### Biaxial strain in the (001) plane needed for a chosen volume per atom in CsI (rock salt)

For CsI (rock salt), we look for the biaxial strain in the (001) plane that brings the volume per atom to 58.816 Å³, to within 0.300 Å³, using PBEsol calculations in GPAW 26.7.0. The available settings are limited to -3, -1.5, 0, +1.5 and +3 %.

Run one is at 0 % and comes out at 55.837 Å³. +3 % comes next, because the value is too low and stretching a crystal usually gives it more volume. This run gives 58.874 Å³. That is within tolerance of the target, so the search stops here after two runs. For exactly 58.816 Å³, interpolating between the runs gives a setting of about +2.94 %.